Among 9 crystals of space group Pmm2, which one has a band gap of 2.641 eV, within 0.050 eV? Calculations with PBE0 in VASP check one candidate at a time. Before these calculations, the structures were relaxed with PBEsol. The mean atomic mass of each candidate is already known:

```
candidate,mean atomic mass (u)
TaGaCd2P4,74.92
Ga6Sb3AsP2,76.71
In6Sb3AsP2,99.26
ZnCdTeSe,96.09
Mg3SbAs,53.92
Ga4As3P,66.83
Ti2AlTlS6,51.95
Al6Sb3AsP2,55.34
CrW2MoO12,44.23
```

Among crystals of space group Pmm2, earlier results link mean atomic mass and band gap. A higher mean atomic mass mostly means a smaller band gap. We pick candidates on that basis. The first candidate is Ga6Sb3AsP2. Its band gap comes out as 1.586 eV. This is too low, so we need a lower mean atomic mass. CrW2MoO12 has 44.23 u. Its result is 2.863 eV. A linear estimate from the last two results gives a mean atomic mass of about 49.88 u. The closest remaining candidate is Ti2AlTlS6 (51.95 u). Its result is 2.548 eV. Step back over the results. The rule and the values so far bound the mean atomic mass from 44.23 u to 51.95 u. No untried candidate fits inside these bounds. Best value reached: 2.548 eV, for Ti2AlTlS6. Runs made in total: three runs.